This part records a search among 13 crystals that contain sulfur for a maximum atomic spin moment of 2.80 μB, within 0.20 μB. Each candidate was calculated on its own with PBE+U in VASP.

Earlier calculations give the volume per atom for all candidates. I list them below.

\begin{tabular}{lrr}
\hline
candidate & structure & volume per atom (Å³) \\
\hline
Gd8TeS3O8 & P4/mmm & 18.49 \\
V2S3O9 & P1 & 14.77 \\
EuY2S4 & I-42d & 21.85 \\
EuBi2S4 & Pnma & 26.47 \\
GdSBr & P2\_1/c & 27.44 \\
LiEuB3S6 & Cc & 21.54 \\
KGd2CuS4 & Cmcm & 23.73 \\
K2VS2O7 & P2\_12\_12 & 16.51 \\
CrSO3F & Pnma & 15.38 \\
Gd6MgSi2S14 & P3 & 21.52 \\
Eu4SiGeS8 & Pmc2\_1 & 25.07 \\
Co2S3O8 & C2/c & 15.13 \\
Ni2S3O9 & P6\_3/m & 14.32 \\
\hline
\end{tabular}

Among crystals that contain sulfur, the earlier calculations mostly pair a larger volume per atom with a larger maximum atomic spin moment. I applied this rule only to crystals that contain sulfur when choosing the next candidate.

The first candidate was GdSBr. Its maximum atomic spin moment came out as 6.87 μB. That is too high, so I moved to a crystal with a smaller volume per atom: K2VS2O7, at 16.51 Å³. It gave 2.71 μB. That matches the target of 2.80 μB within the tolerance, which makes this crystal the one sought. The search took two runs.